The search covers 10 crystals of space group P-6m2 for a density of 7.2 g/cm³, within 0.2 g/cm³. Each candidate is run separately with rev-vdW-DF2 in VASP.

Already known for all candidates is the mean atomic mass:

| candidate | mean atomic mass (u) |
|---|---|
| FeBPN | 27.91 |
| VPtTe2Se2 | 109.86 |
| WMo3Te6Se2 | 116.27 |
| WBiI | 173.24 |
| WMo6C7 | 60.26 |
| GaInTe2 | 109.94 |
| NbSnTe4 | 120.34 |
| NbWMo2Se8 | 91.70 |
| GaInS2 | 62.17 |
| Al3B3PN5 | 17.87 |

Among crystals of space group P-6m2, those whose mean atomic mass is higher have mostly shown a higher density in earlier results. The search uses this as a guide.

First up is VPtTe2Se2, at 7.9 g/cm³.

This is too high. The next candidate should have a lower mean atomic mass. NbWMo2Se8, at 91.70 u, gives 7.3 g/cm³.

That matches the target of 7.2 g/cm³, so this is the crystal sought, found after two runs.